**Tuning the minimum direct gap of Zn2CdTe3 (C222_1) by biaxial strain in the (100) plane**

The question is which biaxial strain in the (100) plane brings the minimum direct gap of Zn2CdTe3 (C222_1) to 1.408 eV, within 0.008 eV. Each run uses r2SCAN in VASP. Runs can be made at 0, +0.75, +1.5 and +2.25 % and at no other settings.

Starting at 0 % gives 1.508 eV.
The first run used the extreme setting and gave a value that is too high, so only settings on one side remain. The next is +1.5 %, which gives 1.403 eV.
That is close enough to 1.408 eV, within tolerance, so no further run is made.